Finding the biaxial strain in the (001) plane at which SiGeN2O (Cm) reaches a target band gap

Problem: for SiGeN2O (Cm), which biaxial strain in the (001) plane brings the band gap to 3.72 eV within 0.02 eV? Each trial is a PBEsol calculation in Quantum ESPRESSO. Only the settings -3.6, -2.4, -1.2 and 0 % can be used for runs.

We begin at −1.2 % and obtain 3.87 eV.

One run above the target fixes no direction, so a second is made at 0 %, giving 3.72 eV. This lies within the tolerance, so the search ends after two runs.